To find the biaxial strain in its plane that brings the ionisation energy of TlBr (single layer) to 5.50 eV, within a tolerance of 0.01 eV, a sequence of PBE calculations was run with Quantum ESPRESSO. Calculations are available only at 0, +0.8, +1.6 and +3.2 %, so the answer has to be drawn from these settings.

At 0 %, the initial calculation yields 5.43 eV.

A value that is too low at the very end of the range leaves only the settings on one side to be tried, and the search accordingly moved to +1.6 %, where the result was 5.57 eV.

Drawing a straight line through the last two points suggests roughly +0.80 %, so the run is made at the nearest setting, +0.8 %, which yields 5.50 eV.

As this result falls within the tolerance around the target of 5.50 eV, the search stopped at this point.